We want to find the biaxial strain in its plane at which the film height of GeP (single layer) reaches 4.886 Å, within 0.006 Å. To answer this, we run calculations with LDA in the unnamed code. The calculations are possible at 0, +0.75, +1.5 and +2.25 % and at no other setting.

We start at 0 % and obtain 4.902 Å.

I start at one end of the range, and the result is too high. This leaves settings on one side only. With +0.75 %, the value becomes 4.872 Å. The target of 4.886 Å lies between the results for 0 % and +0.75 %, two neighbouring settings, but neither result falls within the tolerance. The closest is +0.75 %, with 4.872 Å. A straight line between the two results reaches the target at about +0.40 %.